Target: a minimum direct gap of 3.12 eV, within 0.07 eV. Candidates: 13 crystals that contain sulfur. Method: evGW0@PBEsol in VASP, one candidate per run. Structural relaxation was done in advance, with r2SCAN.

Candidates, with their mean atomic mass as already known:

```
candidate  structure  mean atomic mass (u)
TiSnS4           I-4                  49.1
BaWS4         I4_1/a                  74.9
Be2GaCuS4      I-42m                  34.9
HfSnS4           I-4                  70.9
Mg2SeS         I-42d                  39.9
LaSO            Cmce                  62.3
Be2AlCuS4      I-42m                  29.6
ZrSnS4           I-4                  56.4
BeCd3S4        I-42m                  59.3
Zn2SeS         I-42d                  60.4
MgCd3S4        I-42m                  61.2
Cd2SeS         I-42d                  84.0
ZnCd3S4        I-42m                  66.4
```

Previous results on crystals that contain sulfur indicate that the minimum direct gap is mostly smaller when the mean atomic mass is higher. This trend directs the search. The search starts with Be2GaCuS4, which gives 3.54 eV. The value is too high. The candidate Mg2SeS has a higher mean atomic mass, 39.9 u, and its result is 4.57 eV. Contrary to the rule of thumb, Mg2SeS lies further from the target. Factors other than the mean atomic mass play a part. The search goes on. Since the value is above the target, the search moves to a higher mean atomic mass. HfSnS4, at 70.9 u, yields 3.27 eV. By a linear estimate, the target corresponds to a mean atomic mass of about 74.5 u. Among the remaining crystals, BaWS4 at 74.9 u is closest. It gives 3.09 eV. The target is met by BaWS4, at 3.09 eV, after four runs.